For ZnAl2SnO6 (P-3m1), the question is which biaxial strain in the (0001) plane brings the strain normal to the plane to 1.5 %, within 0.3 %. Runs with SevenNet-l3i5+D3(BJ) in SevenNet settle it. For this question the available settings are -2, -1, +1 and +2 %, and the answer must be drawn from among them.

The first run, at +1 %, gives -1.7 %. The value so far is too low. Since a crystal that is stretched in a plane usually gets thinner across it, the next setting lies on the side that corrects this, and it is -1 %. It gives 1.7 %. This is close enough to the target, and no further run is needed.